The task is to pick from 10 crystals with the zinc-blende structure the one whose band gap is 3.90 eV, to within 0.10 eV. Each candidate in turn is calculated with G0W0@PBE, using ABINIT 10.8.3. The geometries come from an earlier relaxation with r2SCAN.

The table gives the known mean atomic mass of each candidate.

| candidate | mean atomic mass (u) |
|---|---|
| BSb | 66.28 |
| AlAs | 50.95 |
| BN | 12.41 |
| AgI | 117.39 |
| CuI | 95.22 |
| BeS | 20.54 |
| AlP | 28.98 |
| AlN | 20.49 |
| CuBr | 71.72 |
| CuCl | 49.50 |

Among crystals with the zinc-blende structure, those with a higher mean atomic mass mostly have a smaller band gap, according to earlier results. The search follows this.

The first candidate is BSb. Its band gap comes out as 1.17 eV. Since the value is too low, the next candidate has a lower mean atomic mass. That is BN, with 12.41 u. Its result is 6.10 eV. A straight line through the last two results puts the target at a mean atomic mass of about 36.45 u. The closest remaining candidate is AlP, at 28.98 u. It gives 2.38 eV. Assuming a straight line through the last two results, the target lies at a mean atomic mass of about 22.21 u. We pick BeS, whose mean atomic mass of 20.54 u is closest, and get 4.58 eV. After four runs, no crystal reached the target of 3.90 eV. The results and the search rule point to a mean atomic mass between 20.54 u and 28.98 u. None of the untried candidates falls there. The closest was BeS, with 4.58 eV.